Our target is a density of states near the Fermi level of 0.26 states/eV per atom for Sr2VO4 (I4/mmm), within 0.01 states/eV per atom. We vary the biaxial strain in the (001) plane and calculate each setting with PBEsol in SIESTA 5.4.2. A relaxation with r2SCAN provides the crystal structures for these calculations. We restrict the search to -1.5, -0.75, 0, +0.75 and +1.5 %, since the setup allows runs at these settings only.

The first result is 0.32 states/eV per atom, at 0 %.

This is too high, and one run does not show which way to go, so we make a second run at -0.75 %. It gives 0.29 states/eV per atom.

Drawing a straight line through the last two results, we expect the target at about -1.50 %. The closest setting we can use is -1.5 %, which gives 0.26 states/eV per atom.

That meets the tolerance, and the search for 0.26 states/eV per atom ends here.

The next table summarizes all runs described above, in the order in which we carried them out.

| strain (%) | DOS within 0.2 eV of the Fermi level (states/eV per atom) |
|---|---|
| 0 | 0.32 |
| -0.75 | 0.29 |
| -1.5 | 0.26 |